# Volume per atom of ZrTaCu2 (P4mm) as a function of biaxial strain in the (001) plane

At which biaxial strain in the (001) plane does ZrTaCu2 (P4mm) attain a volume per atom of 15.765 Å³, within a tolerance of 0.008 Å³? Calculations with PBEsol in VASP 6.6.1 are used to answer this. Runs can be carried out at 0, +1, +2 and +3 % only.

Starting at +3 %, the value obtained is 15.827 Å³. The present value is too high. As stretching a crystal usually gives it more volume, the appropriate next setting is +2 %. The calculation at this setting gives 15.768 Å³. The run at +2 % gives 15.768 Å³, which satisfies the target of 15.765 Å³. The search is complete after two runs.